This section determines, by calculation with PBE in Quantum ESPRESSO 7.5, the strain along [100] under uniaxial stress that gives AlGaAsN (Pmm2) a volume per atom of 16.664 Å³ to within 0.005 Å³. At settings other than -0.75, 0, +0.75 and +1.5 %, no runs could be done.

Starting at 0 %, one obtains 16.600 Å³.
The current result is too low, and stretching a crystal usually gives it more volume. This fixes the side on which the next setting is chosen. At +1.5 % the calculation gives 16.661 Å³.
The deviation from the target is now within the tolerance, and the search is concluded.